Locating the biaxial strain in the (0001) plane at which TiSiC2 (P6_3mc) attains a required mean nearest-neighbour distance

The aim here is to find the biaxial strain in the (0001) plane for which TiSiC2 (P6_3mc) has a mean nearest-neighbour distance of 1.909 Å, to within 0.001 Å. Calculations were carried out with VASP 6.6.1 at the PBEsol level. Runs are available at -3, -2, -1 and 0 % and at no other settings.

Starting at 0 %, we obtain 1.913 Å. Given that stretching a crystal usually moves its atoms apart, and that the value found so far is too high, the search continues at -2 %. The result there is 1.905 Å. A straight line through the last two runs reaches the target at about -1.0 %. The nearest available setting is -1 %, which gives 1.909 Å. As this falls within the tolerance, the search stops, having taken three runs in total.